## Share of N replaced by S that gives InN (zinc blende) the wanted lattice parameter a

For InN (zinc blende), the lattice parameter a depends on the share of N replaced by S. This search finds the share of N replaced by S that gives a lattice parameter a of 5.1177 Å, within 0.0100 Å. The calculations are done with PBE in VASP 6.6.1. Runs are possible only at the following settings: 0, 6.25, 12.5 and 25 %.

The search starts at 25 %. The result is 5.3007 Å. An extreme setting was used first. Its result is too high. This leaves the settings on one side only. The workflow selects 12.5 % from them and obtains 5.1778 Å.

The last two results define a straight line. This line meets the target at about 6.4 %. The next run uses the nearest setting, 6.25 %, and gives 5.1113 Å. The target of 5.1177 Å is reached within the tolerance. The search stops after three runs.

The runs described above are listed below in chronological order.

```
share replaced (%)   a (Å)
25                  5.3007
12.5                5.1778
6.25                5.1113
```